The target is a density of states near the Fermi level of 0.291 states/eV per atom, within 0.010 states/eV per atom, and the candidates are 10 crystals of space group P6_3/mmc that contain carbon. Calculations with LDA in CP2K 2026.2 are run for one of them at a time. The table below gives the mean nearest-neighbour distance of the candidates, as found in earlier calculations.

| candidate | mean nearest-neighbour distance (Å) |
|---|---|
| Ti2SnC | 2.3039 |
| V2GeC | 2.1486 |
| Zr2SnC | 2.4712 |
| Zr2TlC | 2.4860 |
| V2AlC | 2.1596 |
| MoC | 2.1719 |
| Cr2AlC | 2.0970 |
| Ti2GeC | 2.2397 |
| Ti2InC | 2.3089 |
| Zr2InC | 2.4808 |

Earlier results for crystals of space group P6_3/mmc that contain carbon show that those with a larger mean nearest-neighbour distance mostly have a lower density of states near the Fermi level, and this guides the choice.

1. The first candidate is V2AlC, and its density of states near the Fermi level comes out as 0.534 states/eV per atom.
2. We are above the target, so we move to a larger mean nearest-neighbour distance and take Ti2InC (2.3089 Å). The result is 0.296 states/eV per atom.

This is the crystal we were looking for, and the search ends here.